Goal: a formation energy of −1.3889 eV/atom, within 0.0200 eV/atom, among 11 crystals that contain aluminium. The formation energy comes from PET-OMAD-S calculations in UPET, one candidate at a time.

Below, the candidates are listed with their volume per atom, taken from earlier calculations.

```
candidate    structure  volume per atom (Å³)
Al4GaP5            R3m                  20.4
AlGaAsN           Pmm2                  16.1
Al2CuPt           P2/m                  14.0
Al2Mo             Fmmm                  15.3
Al2In3BN6         P3m1                  12.2
TaAlN           P4/nmm                  13.0
Sc2AlGaN4         P2/m                  10.0
AlGa10SbP12         P1                  20.7
Al8Ru3Os          Immm                  13.7
Al2GaIn3P6        P3m1                  22.8
Al2SbP             R3m                  24.5
```

Among crystals that contain aluminium, the volume per atom and the formation energy have mostly risen together in earlier results: where the volume per atom is larger, the formation energy is usually higher. The search uses this as a guide.

Al2CuPt is calculated first and gives −0.4954 eV/atom.

Too high, so I pick Sc2AlGaN4, whose volume per atom is smaller at 10.0 Å³. Its result is −1.3883 eV/atom.

This is the crystal that was looked for, so the search ends here.